The problem is to find the strain along [11-20] under uniaxial stress at which the volume per atom of GaInAsN (P3m1) reaches 19.080 Å³, within 0.010 Å³. Calculations with PBEsol in VASP are used to answer it. The admissible settings for a run are -1.2, 0, +1.2 and +2.4 %. No other values can be treated.

We begin at -1.2 %, which yields 18.820 Å³. As the value found so far is too low and stretching a crystal usually gives it more volume, the search continues with +1.2 %. The result at this setting is 18.989 Å³. A straight line through the last two runs reaches the target at about +2.5 %. The nearest available setting is +2.4 %, which gives 19.082 Å³. This agrees with the target within the tolerance, and the search concludes.